**Screening of tin-doped crystals for a target substitution energy**

This search looked for a crystal among 13 tin-doped crystals with a substitution energy of 1.31 eV, within 0.10 eV. The substitution energy was computed one candidate at a time, with r2SCAN in the unnamed code. The following table gives the distance to the site's neighbours of the candidates, which had been calculated earlier.

| candidate | crystal structure | defect | mean distance to neighbours (Å) |
|---|---|---|---|
| YSi3 | I4/mmm | Sn-doped, cell of 32 atoms | 2.74 |
| LaMgGa | P-62m | Sn-doped, cell of 27 atoms | 3.30 |
| La2GaIn | P4/mmm | Sn-doped, cell of 32 atoms | 3.35 |
| Al4SbAsP2 | Pm | Sn-doped, cell of 32 atoms | 2.60 |
| InRh | CsCl type | Sn-doped, cell of 32 atoms | 2.74 |
| LiNbO3 | R3c | Sn-doped, cell of 40 atoms | 2.40 |
| InAg2BiS4 | Pmn2_1 | Sn-doped, cell of 32 atoms | 2.53 |
| CrBO3 | R-3c | Sn-doped, cell of 40 atoms | 2.06 |
| Al3Ga4As7 | R3m | Sn-doped, cell of 42 atoms | 2.66 |
| CuAsS | Pnma | Sn-doped, cell of 48 atoms | 2.59 |
| AlIn4Sb2P3 | R3m | Sn-doped, cell of 30 atoms | 2.67 |
| MgGeN2 | Pna2_1 | Sn-doped, cell of 32 atoms | 2.04 |
| ThTc2Si2 | I4/mmm | Sn-doped, +1.6% biaxial strain in the (001) plane, cell of 25 atoms | 2.65 |

Since earlier results for tin-doped crystals mostly paired a larger distance to the site's neighbours with a lower substitution energy, this was used to decide which candidate to try.

The search began with Sn-doped La2GaIn. Its substitution energy came out as -0.24 eV. The value was too low. The next candidate therefore had a smaller distance to the site's neighbours: Sn-doped YSi3, with 2.74 Å, which gave 0.64 eV. A linear estimate from the last two results placed the target at a distance to the site's neighbours of about 2.28 Å. The nearest candidate left was Sn-doped LiNbO3 (2.40 Å), which gave 5.10 eV. The last two results, joined by a straight line, pointed to a distance to the site's neighbours of about 2.69 Å. The next candidate was therefore Sn-doped AlIn4Sb2P3, with 2.67 Å, and it gave 1.27 eV. This identified the crystal that had been sought, so no more candidates were checked.